To find which of 11 crystals of two elements reaches a density of 3.1 g/cm³ to within 0.2 g/cm³, candidates were calculated in turn using PET-OMat-S as implemented in UPET 0.3.1. The candidates are listed below together with their known mean atomic masses.

| candidate | structure | mean atomic mass (u) |
|---|---|---|
| PdSn4 | Ccce | 116.3 |
| Zr3Bi | P6_3/mmc | 120.7 |
| MnN | rock salt | 34.5 |
| LiMn | CsCl type | 30.9 |
| Cr2Se3 | R-3 | 68.2 |
| AlP | rock salt | 29.0 |
| MgO2 | I4_1/amd | 18.8 |
| CuS | Cmcm | 47.8 |
| Al2Au | antifluorite | 83.6 |
| CuPt | R-3m | 129.3 |
| Nb8In | I4/mmm | 95.3 |

In earlier results for crystals of two elements, the mean atomic mass and the density mostly rise together, and this relation guided which candidate came next. The search begins with Al2Au, which gives 7.5 g/cm³. Too high a value calls for a lower mean atomic mass, so MnN, with 34.5 u, follows and gives 6.8 g/cm³. Since the value exceeds the target, the next candidate is MgO2, whose mean atomic mass is lower at 18.8 u. Its result is 2.4 g/cm³. From the last two results, a linear estimate points to a mean atomic mass of about 21.3 u. Among the crystals not yet calculated, AlP lies nearest, at 29.0 u, and gives 3.0 g/cm³. Its result meets the target of 3.1 g/cm³ within the tolerance, which identifies it as the crystal sought.